# Picking one of the crystals that contain phosphorus by its mean nearest-neighbour distance

The aim is to find, among 13 crystals that contain phosphorus, one with a mean nearest-neighbour distance of 2.572 Å, to within 0.040 Å. Candidates are calculated one after another with PET-OMat-S, using UPET.

Each candidate's mean atomic mass is known beforehand:

| candidate | structure | mean atomic mass (u) |
|---|---|---|
| BeInP | P4/nmm | 51.6 |
| MgVPI | P4/mmm | 58.3 |
| PdP2 | Pa-3 | 56.1 |
| TiCrP | P-62m | 43.6 |
| Zn2SiSnP4 | I-4 | 50.2 |
| Na3PO4 | I-42m | 20.5 |
| Li2FeCoP2 | P-4m2 | 31.8 |
| In3Sb2P | P3m1 | 103.2 |
| Mn2P | I4/mcm | 46.9 |
| In3P2N | I-4m2 | 70.1 |
| Na4PC4N3 | Fmm2 | 17.7 |
| Al2GaSbP2 | Cm | 51.2 |
| Y4P3N | Pm-3m | 57.8 |

To choose among the candidates, we use what earlier results show for crystals that contain phosphorus: a higher mean atomic mass mostly comes with a larger mean nearest-neighbour distance.

For PdP2, the first candidate, the result is 2.266 Å.

Since the value lies below the target, we take In3P2N, whose mean atomic mass is higher at 70.1 u. Its result is 2.409 Å.

Below the target. Next is In3Sb2P, with a mean atomic mass of 103.2 u, which is higher. The calculation gives 2.725 Å.

Summary after three runs: the wanted crystal should have a mean atomic mass somewhere between 70.1 u and 103.2 u, going by the results and the rule behind the search. The untried candidates all lie outside this range, so the search ends here. The closest value obtained was 2.725 Å, for In3Sb2P.